Runs with GFN1-xTB in tblite are used to locate the biaxial strain in the (10-10) plane at which the in-plane stress of Si4SnC5 (R3m) equals -6.373 GPa, within 0.700 GPa. Only the following settings are open for runs: -1.5, -0.75, +0.75 and +1.5 %.

Initial setting +0.75 %. Result: 3.202 GPa. The value is too high. More stretching needs more tensile stress, so the search moves to -1.5 %, which gives -6.776 GPa. That meets the target -6.373 GPa within tolerance. Search stopped after two runs.